At what biaxial strain in the plane normal to [111] does the volume per atom of Sn (diamond) reach 36.54 Å³, within 0.04 Å³? We answer this with PBE calculations in the unnamed code. The calculations can be done at -2.5, -2.08, -0.83, -0.42, 0, +1.67 and +2.5 %. No other settings are available.

The first run, at 0 %, gives 36.86 Å³. The last value was too high. Since stretching a crystal usually gives it more volume, the right move is toward −2.08 %. The result there is 35.76 Å³. From the last two runs, a linear estimate puts the target at about −0.61 %. We take −0.42 %, the closest available. It gives 36.63 Å³. The results at −2.08 % and −0.42 % fall on either side of the target. We try −0.83 %, which lies between them, and get 36.42 Å³. The settings −0.83 % and −0.42 % are neighbours, and the target of 36.54 Å³ lies between their results. Neither result is within the tolerance, though. The closest is −0.42 %, with 36.63 Å³. A straight line between the two results reaches the target at about −0.60 %.

Here are all the runs from above, in the order in which they were done.

```
strain (%),volume per atom (Å³)
0,36.86
-2.08,35.76
-0.42,36.63
-0.83,36.42
```